Looking among crystals of space group P2/m for a given mean nearest-neighbour distance

I go through 16 crystals of space group P2/m one by one, calculating the mean nearest-neighbour distance with rev-vdW-DF2 in VASP, until one is within 0.0100 Å of 2.5216 Å.

The mean atomic mass of each candidate, known before the search:

| candidate | mean atomic mass (u) |
|---|---|
| ZrMoSe4 | 83.8 |
| PdMoTe4 | 118.8 |
| NbCrTe4 | 109.2 |
| HfSnTe4 | 134.6 |
| ZrHfTe2S2 | 98.2 |
| HfPtS4 | 83.6 |
| HfPt2SnTe8 | 142.3 |
| ZrMoCl4 | 54.8 |
| Pt2Se3S | 109.9 |
| HfCrTe2S2 | 91.6 |
| TaCrTe4 | 123.9 |
| PtWS4 | 84.5 |
| VCrTe4 | 102.2 |
| VMoCl4 | 48.1 |
| TaSnSe4 | 102.6 |
| ZrSeS | 67.4 |

My choice follows earlier results for crystals of space group P2/m, in which a higher mean atomic mass mostly came with a larger mean nearest-neighbour distance. Run 1 is VCrTe4, giving 2.6910 Å. Above target, so I go to ZrSeS, with a lower mean atomic mass of 67.4 u, and get 2.6101 Å. Since the value is too high, I pick VMoCl4, whose mean atomic mass is lower at 48.1 u. Result: 2.4466 Å. Taking the last two results as a straight line, the target lies at a mean atomic mass near 57.0 u, so I calculate ZrMoCl4 (54.8 u) next: 2.5262 Å. This is the crystal I was looking for, and the search ends after four runs.